**Selecting films with (100) faces that contain oxygen by their electron affinity**

Calculations with LDA in GPAW were used to find which of 12 films with (100) faces that contain oxygen has an electron affinity of 3.9 eV, within 0.1 eV. We calculated one candidate at a time.

The table below lists the band gap of each candidate, taken from earlier calculations.

| candidate | crystal structure | film | band gap (eV) |
|---|---|---|---|
| AlGaO3(100) | C2/m | 11.5 Å | 3.2 |
| Sr2TiSnO6(100) | I4/m | 11.1 Å | 2.7 |
| HfSnO4(100) | Cmmm | 13.4 Å | 1.6 |
| InHO2(100) | Pmn2_1 | 9.8 Å | 1.8 |
| ZnO(100) | P4_2/mnm | 11.1 Å | 1.0 |
| Mg3Zn2O5(100) | C2/m | 17.1 Å | 0.1 |
| TiO2(100) | Pbcn | 9.0 Å | 2.4 |
| ZrO2(100) | P4_2/nmc | 7.1 Å | 3.5 |
| Bi2TeO2(100) | I4/mmm | 3.9 Å | 0.8 |
| CO2(100) | P4_12_12 | 8.0 Å | 4.3 |
| SiPbO4(100) | Pmn2_1 | 6.0 Å | 0.4 |
| HfO2(100) | P4_2/nmc | 7.1 Å | 3.6 |

The search is guided by a trend seen in earlier results for films with (100) faces that contain oxygen. In these, a larger band gap is mostly accompanied by a smaller electron affinity.

1. The first calculation, for ZnO(100), gave 4.9 eV.
2. To lower the result, the next candidate needed a larger band gap. InHO2(100), with 1.8 eV, gave 5.0 eV.
3. Contrary to the rule of thumb, InHO2(100) moved the result away from the target. Factors other than the band gap must also play a part. To lower the result, the next candidate needed a larger band gap. Sr2TiSnO6(100), with 2.7 eV, gave 3.9 eV.

It is therefore the crystal that was looked for. The search required three runs.